### Tuning the volume per atom of HfTiSi2Ge2 (F222) by biaxial strain in the (001) plane

To find the biaxial strain in the (001) plane at which HfTiSi2Ge2 (F222) has a volume per atom of 15.99 Å³ within 0.06 Å³, runs at several settings are calculated with r2SCAN in the unnamed plane-wave code. Calculations are available only at -2.4, -1.2, 0, +1.2 and +2.4 %.

At 0 %, the first calculation gives 15.88 Å³. So far the value is too low. It is known that stretching a crystal usually gives it more volume, and this points to +1.2 % as the next setting. The calculation there gives 16.18 Å³. The settings 0 % and +1.2 % are neighbours, and the target of 15.99 Å³ lies between their results, yet neither result falls within the tolerance. The closer of the two is 0 %, with 15.88 Å³. A straight line between the two results would reach the target at about +0.4 %.